### Finding the biaxial strain in the (001) plane at which Mn4GaCo2Si (P-4m2) reaches a wanted mean nearest-neighbour distance

This search targets a mean nearest-neighbour distance of 2.472 Å (within 0.002 Å) for Mn4GaCo2Si (P-4m2), varying the biaxial strain in the (001) plane. All runs use PET-OMat-S in UPET 0.3.1. Runs can be performed at -1.2, 0, +1.2 and +2.4 %, but not at any intermediate setting.

The first calculation, at −1.2 %, yields 2.439 Å. The result so far is too low. Since stretching a crystal usually moves its atoms apart, we move to +1.2 %, which gives 2.461 Å. Fitting a straight line to the last two runs gives about +2.4 %. Running at +2.4 %, the nearest setting, yields 2.473 Å. That result meets the target of 2.472 Å within the tolerance, and we stop after three runs.

Here is the full list of runs, in the same order as they were made.

| strain (%) | mean nearest-neighbour distance (Å) |
|---|---|
| −1.2 | 2.439 |
| 1.2 | 2.461 |
| 2.4 | 2.473 |